The uniaxial stress of TiMo5 (P4/mmm) depends on the strain along [100] under uniaxial stress. We look for the strain along [100] under uniaxial stress at which it equals -1.63 GPa, within 0.30 GPa. All runs use CHGNet 0.3.0 in the chgnet package. Runs are possible only at the settings -2, -1, +1 and +2 %.

Step 1: run at +1 %. The value is 1.35 GPa. Physics helps here: more stretching needs more tensile stress. The current value is too high. So we move to -1 %. Its result is -1.46 GPa. The value matches the target within the tolerance. The search is complete after two runs.